### Screening crystals that contain ruthenium for a target mean nearest-neighbour distance

This search looks for a crystal with a mean nearest-neighbour distance of 2.7273 Å, within 0.0200 Å, among 13 crystals that contain ruthenium. The mean nearest-neighbour distance is calculated with SevenNet-l3i5 in SevenNet, one candidate at a time. Each candidate's mean atomic mass is available before the search starts. The values are as follows.

| candidate | mean atomic mass (u) |
|---|---|
| TiNb3Ru4 (Cmmm) | 91.36 |
| ScRu (CsCl type) | 73.01 |
| BaCaGaRuO6 (F-43m) | 44.42 |
| CoNi2Ru3Si3 (I-4m2) | 62.64 |
| SrRuSe3 (cubic perovskite) | 85.12 |
| Sr2ZrRuO6 (P4/mmm) | 46.35 |
| TiTaRu2 (Heusler) | 107.74 |
| CuRu3 (R-3m) | 91.69 |
| NiRu5 (P-3m1) | 94.01 |
| SrRuO3 (cubic perovskite) | 47.34 |
| CoRu (Pm) | 80.00 |
| Ru4GeSn3 (R3) | 104.13 |
| CoRu (P3m1) | 80.00 |

For crystals that contain ruthenium, earlier results show a trend. Where the mean atomic mass is higher, the mean nearest-neighbour distance is mostly larger. The choice of candidates follows this trend.

The first calculation is for NiRu5. The mean nearest-neighbour distance is 2.6498 Å. This result is too low. The next candidate therefore has a higher mean atomic mass. It is Ru4GeSn3, with a mean atomic mass of 104.13 u. Its result is 2.5583 Å. The result for Ru4GeSn3 moved away from the target, against the rule of thumb. So the mean atomic mass is not all that counts. The search continues. Since the value is too low, the next crystal needs a higher mean atomic mass. TiTaRu2 has a mean atomic mass of 107.74 u. Its calculated value is 2.7138 Å. This crystal meets the tolerance. The search among candidates is complete.